I search for the share of Al replaced by In that brings the volume per atom of AlSb (zinc blende) to 30.6 Å³ ± 0.2 Å³, calculating with LDA in GPAW 26.7.0. Available settings: 0, 25, 50, 75 and 100 %. Calculations at other settings are not possible.

At 75 %, the result is 31.8 Å³.

This is too high. A single run does not tell me the direction, so I add a run at 50 % and get 30.6 Å³. That is within the tolerance, so the search ends here.